# Setting the strain normal to the plane of Be5Pd (F-43m) by biaxial strain in the (110) plane

The target is a strain normal to the plane of 0.45 % for Be5Pd (F-43m), within 0.04 %. To find the biaxial strain in the (110) plane that gives it, runs with PET-OMat-S in UPET 0.3.1 were made. Runs are restricted to -1, -0.5, +0.5 and +1 %, and no intermediate settings can be computed.

A first run at +0.5 % results in -0.21 %.

It is known that a crystal that is stretched in a plane usually gets thinner across it. As the current value is too low, the next setting is -1 %, and it gives 0.43 %. The target of 0.45 % is met within the tolerance, and no further runs are needed.